Selecting from crystals of space group P2_1/c by band gap

Which of 8 crystals of space group P2_1/c has a band gap within 0.20 eV of 4.30 eV? Candidates are calculated one by one with HSE06 in the unnamed code. Before the present calculations, each structure was relaxed with r2SCAN+rVV10.

For each candidate, the mean atomic mass is available in advance:

| candidate | mean atomic mass (u) |
|---|---|
| ZnH6C2 | 10.61 |
| HCCl2 | 20.98 |
| PbHCl2 | 69.78 |
| ZnPb2H6 | 53.98 |
| ZnGe2H6 | 24.08 |
| PdN2O6 | 25.60 |
| SnHCl2 | 47.65 |
| SiHCl2 | 25.00 |

The candidates are crystals of space group P2_1/c. For such crystals of space group P2_1/c, earlier results link a higher mean atomic mass with a smaller band gap in most cases. The choice relies on this link.

The first calculation, for PbHCl2, yields a band gap of 1.39 eV.

The result is too low, so the next candidate has a lower mean atomic mass: SnHCl2, at 47.65 u. It gives 4.36 eV.

After two runs, SnHCl2 gives 4.36 eV and meets the target.